Among 12 crystals that contain arsenic, we look for a density of 5.119 g/cm³, within 0.100 g/cm³, and run PBEsol+D3 in SIESTA on one candidate at a time.

The known mean atomic mass of all candidates appears in the table below.

<table>
<tr><th>candidate</th><th>structure</th><th>mean atomic mass (u)</th></tr>
<tr><td>AlIn6As7</td><td>R3m</td><td>88.6</td></tr>
<tr><td>In2AsN</td><td>P-4m2</td><td>79.6</td></tr>
<tr><td>NaAsF6</td><td>Fm-3m</td><td>26.5</td></tr>
<tr><td>Al2AsP</td><td>P-4m2</td><td>40.0</td></tr>
<tr><td>Al2InAsP2</td><td>I-4m2</td><td>50.9</td></tr>
<tr><td>GaAl3As4</td><td>Cm</td><td>56.3</td></tr>
<tr><td>ZnCdSi2As4</td><td>I-4</td><td>66.7</td></tr>
<tr><td>Ga3InAs4</td><td>P-43m</td><td>78.0</td></tr>
<tr><td>In3AsP2</td><td>Imm2</td><td>80.2</td></tr>
<tr><td>AsSe</td><td>P-3m1</td><td>76.9</td></tr>
<tr><td>Al3In2As3P2</td><td>R3m</td><td>59.7</td></tr>
<tr><td>LiZnAs</td><td>half-Heusler</td><td>49.1</td></tr>
</table>

Earlier results for crystals that contain arsenic show that those with a higher mean atomic mass mostly have a higher density. This guides the choice of candidates.

The first candidate is AlIn6As7, and its density comes out as 5.372 g/cm³.

The result exceeds the target. We therefore pick In3AsP2, whose mean atomic mass is lower at 80.2 u, and obtain 5.065 g/cm³.

The search therefore ends with this crystal after two runs.